Here the task is to find, among 9 crystals of space group P3m1, a crystal whose band gap is 1.09 eV, with a tolerance of 0.07 eV. Each candidate is calculated separately with rSCAN, running GPAW. The crystal structures had been relaxed beforehand with a different method, r2SCAN. Each candidate comes with a known mean atomic mass, given in this table.

\begin{tabular}{lr}
\hline
candidate & mean atomic mass (u) \\
\hline
Cs2Ta2Se3S3 & 96 \\
Al2GaP2N & 33 \\
AlInBiP & 95 \\
Ta3Nb3C4 & 87 \\
AlInAsP & 62 \\
CdHgTeS & 118 \\
GaAlP2 & 40 \\
AlIn2AsP2 & 66 \\
AlInSbP & 74 \\
\hline
\end{tabular}

Among crystals of space group P3m1, a higher mean atomic mass has mostly gone with a smaller band gap in earlier results, so I let that steer the search.

To begin, I calculate Cs2Ta2Se3S3 and obtain a band gap of 0.41 eV. Since the value lies below the target, I choose a crystal with a lower mean atomic mass. This is AlIn2AsP2 (66 u), which gives 1.07 eV. This is close enough to the target of 1.09 eV, so I stop here with this crystal after two runs.